We run VASP with PBEsol on SnO2 (rutile) and change the strain along [001] under uniaxial stress until the mean nearest-neighbour distance lands on 2.051 Å, within 0.001 Å. Here the calculations cover -3, -2, -1 and 0 % and no other settings.

We start at −1 % and get 2.065 Å. Right now we are too high. Here the physics helps: stretching a crystal usually moves its atoms apart. That points us to −3 %, which gives 2.050 Å. That falls inside the tolerance around the target, and we are done after two runs.